### Screening crystals of space group P6/mmm for a chosen value of the density

Here the search runs over 9 crystals of space group P6/mmm, seeking a density of 2.109 g/cm³ within 0.200 g/cm³. We compute one candidate at a time, with r2SCAN in VASP. As a guide, the following table lists the mean atomic mass of each candidate, which is known beforehand.

| candidate | mean atomic mass (u) |
|---|---|
| In | 114.8 |
| Te | 127.6 |
| S | 32.1 |
| Sr3ZnB2 | 58.3 |
| SiSn2 | 88.5 |
| Cr | 52.0 |
| Ga | 69.7 |
| BaAu2H2 | 106.7 |
| Ca | 40.1 |

Among crystals of space group P6/mmm, a higher mean atomic mass has mostly gone together with a higher density in earlier results, and we use this to choose. For the first candidate, In, the calculation gives 7.120 g/cm³. The result lies above the target. We therefore move to Cr, with a lower mean atomic mass of 52.0 u, and obtain 7.083 g/cm³. Too high. The next candidate, S, has a lower mean atomic mass (32.1 u) and gives 2.247 g/cm³. That matches 2.109 g/cm³ within the tolerance, so this crystal is the one sought, found after three runs.